Adjusting pressure to reach a target lattice parameter c in Ga2TeS (P4/mmm)

At which pressure does the lattice parameter c of Ga2TeS (P4/mmm) come to 5.508 Å, to within 0.005 Å? This question is addressed through AM05 calculations carried out in VASP. It should be noted that results can be obtained only at 0, 1, 2 and 4 GPa.

The initial run was made at 0 GPa and produced 5.535 Å.

The value obtained so far is too high. Since pressure usually shortens the lattice parameters, the next run was made at 2 GPa, which gives 5.482 Å.

On a straight-line estimate through the last two results, the target lies at about 1.0 GPa. The next run was therefore made at 1 GPa, the nearest possible setting, and gave 5.508 Å.

The result is within the tolerance, so no further runs are required.